The question is which pressure brings the lattice parameter c of ZrH (P4_2/mmc) to 5.0244 Å, with a tolerance of 0.0050 Å. It is answered with PBE calculations in VASP 6.6.1. No runs can be made at settings other than 0, 3, 6 and 12 GPa.

The search begins at 3 GPa, which gives 4.9965 Å.

The last result is too low. Given that pressure usually shortens the lattice parameters, the search moves to 0 GPa. This setting yields 5.0246 Å.

The result lies close enough to the target of 5.0244 Å, so no further run is needed.

From interpolation between the calculated points, 5.0244 Å corresponds to roughly 0.02 GPa.